Using r2SCAN in the unnamed code, I calculate the electron affinity of 15 films with (110) faces one at a time until one gives 3.48 eV within 0.06 eV. All structures come from an earlier relaxation with PBEsol.

The band gap of each candidate is known from earlier calculations and is listed below.

| candidate | crystal structure | film | band gap (eV) |
|---|---|---|---|
| ScNiSb(110) | half-Heusler | 19.2 Å | 0.192 |
| Ga3Sb2As(110) | Cmc2_1 | 8.3 Å | 1.329 |
| Ge3Sn(110) | C2/m | 4.0 Å, H-capped | 2.488 |
| GaCuSe2(110) | I-42d | 13.8 Å | 1.191 |
| Ca3CdO4(110) | P4/mmm | 9.5 Å | 2.393 |
| NbVO4(110) | I4_1md | 4.7 Å | 0.598 |
| ReMoTe2S2(110) | Imm2 | 10.1 Å | 0.184 |
| MgZn2CuO4(110) | – | 8 Å, Mg at the surface | 1.359 |
| TiO2(110) | – | 12 Å, O at the surface | 2.672 |
| SiGe(110) | C2/c | 9.9 Å, H-capped | 1.581 |
| GeSe2(110) | Pa-3 | 9.6 Å | 0.674 |
| Zn2CuPbO4(110) | – | 8 Å, Pb at the surface | 0.370 |
| CdTe(110) | zinc blende | 6.9 Å | 1.956 |
| AlGaInAs3(110) | C222_1 | 11.0 Å | 0.461 |
| Zn2CuGeO4(110) | – | 8 Å, Ge at the surface | 1.036 |

My choice was guided by earlier results for films with (110) faces. In these, a larger band gap mostly comes with a smaller electron affinity.

1. For Zn2CuGeO4(110), the first candidate, I get 4.57 eV.
2. Since the value is above the target, I choose Ca3CdO4(110), whose band gap is larger at 2.393 eV. Its result is 1.87 eV.
3. A straight line through the last two results puts the target at a band gap of about 1.584 eV. Of the remaining candidates, SiGe(110) comes nearest (1.581 eV), and it gives 3.34 eV.
4. A linear estimate gives a band gap of about 1.504 eV. The nearest remaining candidate is MgZn2CuO4(110) with 1.359 eV, and its result is 3.51 eV.

It matches the target of 3.48 eV, so the search ends with this crystal.